### Finding the wanted electron affinity among films that contain aluminium

You want to know which of 10 films that contain aluminium comes to an electron affinity of 5.05 eV, give or take 0.06 eV. I work through them one at a time with LDA in CP2K. The structures come from an earlier relaxation with r2SCAN, not with the method used here.

Here is the band gap for each candidate, as known from earlier calculations.

| candidate | crystal structure | film | band gap (eV) |
|---|---|---|---|
| AlGa2As3(11-20) | P3m1 | 10.0 Å | 0.783 |
| Al2AsN(010) | Cm | 8.9 Å | 0.482 |
| GaAlN2(100) | Pca2_1 | 8.2 Å | 2.120 |
| AlB2N3(010) | Cc | 12.1 Å | 2.438 |
| AlInP2(100) | P-4m2 | 6.0 Å | 0.438 |
| Al2O3(11-20) | R3m | 4.5 Å | 2.821 |
| Al2GaInN4(010) | Cm | 4.8 Å | 1.018 |
| Al2InP3(100) | Imm2 | 5.9 Å | 0.542 |
| AlGaAsP(11-20) | P3m1 | 9.8 Å | 1.378 |
| ScAl2InN4(11-20) | P3m1 | 8.3 Å | 1.457 |

Among films that contain aluminium, a larger band gap mostly goes with a smaller electron affinity, according to earlier results. That guides which candidate I try.

The first candidate is AlB2N3(010), with an electron affinity of 3.13 eV.

That is too low, so I take a crystal with a smaller band gap next: AlInP2(100), whose band gap is 0.438 eV. It gives 5.06 eV.

This meets the target 5.05 eV within the tolerance, and the search ends with this crystal.